Tuning the formation energy of HfTi3Si3Ge (Pm) by share of Ti replaced by Zr

At which share of Ti replaced by Zr does the formation energy of HfTi3Si3Ge (Pm) reach −0.94 eV/atom, within 0.01 eV/atom? This is answered here by calculations with PET-OMAD-S in UPET. For reference, the available settings are 0, 33.3, 66.7 and 100 %, and no others.

At 33.3 %, the first calculation yields −0.85 eV/atom. With the value too high and only one point so far, we add a run at 66.7 %, which gives −0.90 eV/atom. From the last two runs, a linear estimate gives roughly 93 %. The next run is at 100 %, the nearest available setting, with a result of −0.96 eV/atom. The search ends without a match. The target of −0.94 eV/atom lies between the results for 66.7 % and 100 %, two neighbouring settings, but neither is within the tolerance. The closest is 100 %, with −0.96 eV/atom. A straight line between the two results reaches the target at about 89 %.